Biaxial strain in the (001) plane and the density of Ba4BiSb (I4mm)

The runs below seek the biaxial strain in the (001) plane at which Ba4BiSb (I4mm) has a density of 5.84 g/cm³, within 0.01 g/cm³. All of them were carried out with AM05 in SIESTA 5.4.2. Runs can be carried out at -3, -2, -1 and 0 % and at no other settings.

At 0 %, the starting point, the calculation yields 5.74 g/cm³.

The result up to here was too low. Given that stretching a crystal usually lowers its density, the appropriate next setting was -2 %, and it gave 5.92 g/cm³.

Drawing a straight line through the two most recent results puts the target at about -1.1 %. The closest setting that can be used is -1 %, which gives 5.83 g/cm³.

As this lies within the tolerance of the target, the search ended at this point.